**Worked example: searching crystals that contain lanthanum for a target bulk modulus**

We are looking for a bulk modulus of 99 GPa, within 5 GPa, among 10 crystals that contain lanthanum. The bulk modulus is calculated for one crystal at a time, with PET-OMat-S in UPET. For each candidate, the mean nearest-neighbour distance is known from earlier calculations and is shown in the table.

| candidate | structure | mean nearest-neighbour distance (Å) |
|---|---|---|
| LaYCo4Au4As4 | Pm | 2.5382 |
| La2CrAlO6 | R-3 | 2.0339 |
| La2AlCoO6 | P4/mmm | 2.0582 |
| La3AlC | Pm-3m | 2.8146 |
| LaS | rock salt | 2.9393 |
| La2Al3Ga3Pd4 | P6/mmm | 2.7423 |
| LaRh5 | P6/mmm | 2.7206 |
| LaEuVPO8 | I-4m2 | 1.7826 |
| LaPt2SiGe | Pmm2 | 2.6461 |
| LaNdBi2 | R-3m | 3.2854 |

This trend holds for crystals that contain lanthanum in earlier results: a larger mean nearest-neighbour distance mostly comes with a lower bulk modulus. It helps us decide which candidate to try.

Our first calculation is for LaS, and it gives a bulk modulus of 78 GPa. Being below the target, the result points to a smaller mean nearest-neighbour distance. For La2Al3Ga3Pd4 (mean nearest-neighbour distance 2.7423 Å), the calculation gave 101 GPa. That meets the target: La2Al3Ga3Pd4 gives 101 GPa, close enough to 99 GPa. The search took two runs.